### A target minimum direct gap among crystals of four elements

Target: a minimum direct gap of 1.9 eV, within 0.2 eV. Candidates: 13 crystals of four elements. Each is calculated in turn with HSEsol, using VASP 6.6.1. The geometries come from a prior relaxation with LDA. The table lists the known mean atomic mass of each candidate.

```
candidate	structure	mean atomic mass (u)
Ba2ScTaO6	P4/mmm	60
ZnGa2Se2S2	Cmm2	61
Ba2TiSnO6	Pmm2	54
RbNaPb2Cl6	P4/mmm	74
RbNaPb2Br6	P4/mmm	100
Hf2SiGeO8	I-4	49
CdHgSeS	R3m	106
ScAlCu2O4	P-3m1	33
Sr2HfSnO6	P4/mmm	57
ZnIn2Se2S2	Cmm2	74
RbNaPb2I6	P4/mmm	128
ZnAl2Se2S2	Cmm2	49
HgPbTeS	R3m	142
```

The choice uses a trend from earlier results for crystals of four elements: where the mean atomic mass is higher, the minimum direct gap is mostly smaller. Sr2HfSnO6 is calculated first and gives 5.7 eV. Since the value is too high, the next candidate has a higher mean atomic mass: RbNaPb2I6, with 128 u. Result: 1.4 eV. Too low, so next a crystal with a lower mean atomic mass: CdHgSeS, at 106 u. It gives 0.7 eV. Against the rule of thumb, the result for CdHgSeS lies further from the target. Mean atomic mass alone does not decide the outcome, and the search goes on. Since the value is too low, the next candidate has a lower mean atomic mass: RbNaPb2Cl6, with 74 u. Result: 2.2 eV. Too high, so next a crystal with a higher mean atomic mass: RbNaPb2Br6, at 100 u. It gives 1.7 eV. This matches the target of 1.9 eV, so this crystal is the one sought. The search ends after five runs.